The question here is at which pressure the lattice parameter a of W (bcc) reaches 3.1290 Å, within 0.0030 Å. I answer it with calculations using PET-OMAD-S in UPET 0.3.1. For reference, the settings that can be run are 0, 4, 8, 12 and 16 GPa. Values in between cannot be computed directly.

The first run, at 0 GPa, gives 3.1552 Å. The value so far is too high. Since pressure usually shortens the lattice parameters, the next run moves to 4 GPa, which gives 3.1413 Å. Linearly, the last two runs point to about 7.5 GPa. The run at 8 GPa, as close as the settings allow, gives 3.1281 Å. That meets the target: at 8 GPa the value is 3.1281 Å, close enough to 3.1290 Å. The search took three runs.